## Matching a required shear modulus within a set of crystals that contain aluminium

The question is which of 14 crystals that contain aluminium has a shear modulus of 17.9 GPa, within 3.0 GPa. The shear modulus is calculated for one candidate at a time with PET-OMat-S in UPET.

From earlier calculations, volume per atom is available for every candidate and is given in the table below.

<table>
<tr><th>candidate</th><th>structure</th><th>volume per atom (Å³)</th></tr>
<tr><td>ScAl4GaN6</td><td>Cm</td><td>11.394</td></tr>
<tr><td>AlSb</td><td>Pa-3</td><td>27.466</td></tr>
<tr><td>Al4NiCu3</td><td>P4/mmm</td><td>12.875</td></tr>
<tr><td>Al2In4Sb3P3</td><td>Cm</td><td>29.000</td></tr>
<tr><td>Y2ScAl2N5</td><td>C2/m</td><td>12.084</td></tr>
<tr><td>Sc6Al2CN</td><td>Fm-3m</td><td>17.801</td></tr>
<tr><td>TiAlWC</td><td>P6_3mc</td><td>13.496</td></tr>
<tr><td>AlPt</td><td>CsCl type</td><td>14.759</td></tr>
<tr><td>Al2GaIn5Sb2P6</td><td>Fmm2</td><td>26.326</td></tr>
<tr><td>La6AlSn</td><td>P4/mmm</td><td>31.505</td></tr>
<tr><td>AlNiPdBi</td><td>Pmn2_1</td><td>17.450</td></tr>
<tr><td>MnAl5Co2PtIr</td><td>Pm</td><td>12.806</td></tr>
<tr><td>Al4In4Bi4AsP3</td><td>Imm2</td><td>29.898</td></tr>
<tr><td>AlGa3Sb2As2</td><td>P3m1</td><td>26.987</td></tr>
</table>

The choice was guided by a trend seen in earlier results for crystals that contain aluminium: a larger volume per atom mostly comes with a lower shear modulus.

The search begins with MnAl5Co2PtIr. Its shear modulus comes out as 83.5 GPa.

To bring the result down, AlSb was tried, having a larger volume per atom of 27.466 Å³. It gives 23.9 GPa.

A linear estimate from the last two results places the target near a volume per atom of 28.942 Å³. The closest remaining candidate is Al2In4Sb3P3, at 29.000 Å³, which gives 26.2 GPa.

Against expectation from volume per atom, the result for Al2In4Sb3P3 is further off. Thus volume per atom is not all that counts, and the search proceeds. As the result is above the target, La6AlSn was chosen next for its larger volume per atom (31.505 Å³). This gives 19.2 GPa.

The result lies within tolerance, so this is the crystal being searched for.